Our question is simple to state: what biaxial strain in the (001) plane brings the volume per atom of ScAlN2 (C2/m) to 9.97 Å³, to within 0.02 Å³? Calculations with LDA in CP2K 2026.2 will tell us. Runs are available at 0, +1, +2 and +3 % and at no other settings.

Our starting point is 0 %, which gives 9.57 Å³.
It helps to recall that stretching a crystal usually gives it more volume. With the value too low, this points us toward +1 %, which gives 9.71 Å³.
A straight line through the last two runs reaches the target at about +2.9 %. The nearest available setting is +3 %, which gives 9.98 Å³.
That result is close enough to 9.97 Å³, and we can stop.